Consider 12 crystals of space group P-3m1. Using HSE06 in VASP, we calculate the minimum direct gap candidate by candidate until one reaches 1.352 eV within 0.100 eV. The calculations were done on structures relaxed beforehand with a separate method, r2SCAN.

For each candidate we already know the mean atomic mass, as shown in the following table.

```
candidate   mean atomic mass (u)
BaHfSb2O8                     57
Ca2CdO3                       40
MgZn2S3                       42
LaSc2AlO6                     35
SrMg2Bi2                     111
Ca2MgO3                       25
MgZn2Se3                      65
K2PtC2                        59
SnSiO4                        35
NaLi2LaBi2                    99
Sc2InN3                       41
SrCd2P2                       75
```

Earlier results for crystals of space group P-3m1 show that mean atomic mass and minimum direct gap mostly move in opposite directions, so that a higher mean atomic mass tends to go with a smaller value of minimum direct gap. We use this to guide the choice among the candidates. First we calculate Ca2CdO3 and obtain a minimum direct gap of 4.197 eV. We are above the target and therefore move to a higher mean atomic mass. For SrCd2P2, at 75 u, we find 1.517 eV. Since the result is too high, we choose NaLi2LaBi2, whose mean atomic mass of 99 u is higher. The calculation gives 1.311 eV. This crystal is therefore the one we were looking for.